The aim is to find, among 12 films with (010) faces, one with an electron affinity of 4.335 eV to within 0.080 eV. Candidates are calculated one after another using rev-vdW-DF2 in CP2K. Structural relaxation preceded the calculations and was carried out with PBEsol. Earlier calculations give the band gap of each candidate, as listed below.

| candidate | crystal structure | film | band gap (eV) |
|---|---|---|---|
| Ga2SeS2(010) | Cc | 13.1 Å | 1.3 |
| GeSnTe2(010) | Cm | 8.6 Å | 0.5 |
| BaS2(010) | C2/c | 9.4 Å | 1.7 |
| ScAlN2(010) | Cm | 15.4 Å | 1.9 |
| Ge5C3(010) | Cm | 6.7 Å | 0.2 |
| Al2Ga3Sb4As(010) | Cm | 8.6 Å | 0.7 |
| GeSnSb2Te3Se2(010) | Cm | 5.9 Å | 0.8 |
| AlGaIn3P5(010) | Imm2 | 8.1 Å | 1.2 |
| Ge4SnTe5(010) | Cm | 6.3 Å | 0.4 |
| PdSeS(010) | Pca2_1 | 5.9 Å | 0.8 |
| ScInN2(010) | Cm | 8.9 Å | 1.2 |
| Y2Si2O7(010) | P2_1/c | 10.8 Å | 4.1 |

Earlier results for films with (010) faces show that those with a larger band gap mostly have a smaller electron affinity, and this guides the choice.

1. The first candidate is BaS2(010), with a calculated electron affinity of 2.878 eV.
2. The value is below the target. Moving to a smaller band gap, the search turns to Ge5C3(010) (0.2 eV), which gives 4.420 eV.
3. A straight line through the last two results places the target at a band gap of about 0.3 eV. Of the remaining candidates, Ge4SnTe5(010) comes closest (0.4 eV), and it gives 4.290 eV.

With this value inside the tolerance, the search is complete after three runs.